Aim of this series: pick out, from 8 crystals with the cubic perovskite structure that contain fluorine, a crystal with a minimum direct gap of 5.78 eV within 0.20 eV, calculating one candidate at a time with r2SCAN in GPAW. The crystal structures had been relaxed with PBEsol before these calculations.

Known beforehand, the mean atomic mass of each candidate is listed below.

| candidate | mean atomic mass (u) |
|---|---|
| CsCdF3 | 60.46 |
| KCdF3 | 41.70 |
| RbCdF3 | 50.97 |
| RbZnF3 | 41.57 |
| LiCdF3 | 35.27 |
| CsSnF3 | 61.72 |
| KSnF3 | 42.96 |
| CsPbF3 | 79.42 |

Previous results for crystals with the cubic perovskite structure that contain fluorine had shown that the minimum direct gap was mostly smaller where the mean atomic mass was higher. This was used to pick candidates.

First candidate: CsPbF3. Its minimum direct gap came out as 3.06 eV. Since the value was too low, the next candidate needed a lower mean atomic mass. CsCdF3, at 60.46 u, was run and gave 5.38 eV. To bring the value up toward the target, a lower mean atomic mass was tried: RbCdF3, at 50.97 u, which gave 5.59 eV. That matched the target of 5.78 eV within the tolerance, and the search among crystals stopped here.